This memo tracks a search through 8 crystals that contain tantalum for a formation energy of −0.3088 eV/atom, within 0.0600 eV/atom. Each candidate is run separately with PBE in GPAW.

The volume per atom for each candidate is already known from earlier calculations:

```
candidate          volume per atom (Å³)
TaNbMo (P3m1)                      17.3
TiTaSiGe (Pmmm)                    16.0
TaAlO4 (P-4m2)                     10.1
Hf2Ta (P-3m1)                      21.1
TaMnFe4 (P-6m2)                    12.8
TaNbN2 (Pmm2)                      10.9
TaWCN (R3m)                        10.9
TaTlPb2O6 (Fm-3m)                  14.9
```

Within crystals that contain tantalum, the formation energy is mostly higher when the volume per atom is larger, based on earlier results. We lean on that here.

First up is Hf2Ta, with a formation energy of 0.1817 eV/atom. Above target, so on to TaNbMo, where the volume per atom is smaller (17.3 Å³). It gives −0.0808 eV/atom. A linear estimate from the last two points lands at about 14.0 Å³ for volume per atom. The closest remaining candidate is TaTlPb2O6 (14.9 Å³), which gives −1.4996 eV/atom. Linear estimate from the last two results: a volume per atom of about 16.9 Å³. Among the candidates left, TiTaSiGe is closest (16.0 Å³) and gives −0.3318 eV/atom. The search is done, since this crystal is the match. Total: four runs.